This section searches for the biaxial strain in the (001) plane that gives ZrNbCN (P4/mmm) a maximum zone-centre phonon frequency without LO shift of 618 cm⁻¹, within 2 cm⁻¹, using PBEsol in VASP. In this workflow the setting can take the values 0, +1.2, +2.4 and +3.6 % and nothing in between.

At 0 %, the first calculation gives 607 cm⁻¹.

With the first result too low and the first setting already at the edge of the range, there is only one direction left to search. Running +1.2 % next gives 619 cm⁻¹.

The result is within the tolerance, which ends the search.

If one interpolates between the runs, 618 cm⁻¹ itself falls at about +1.10 %.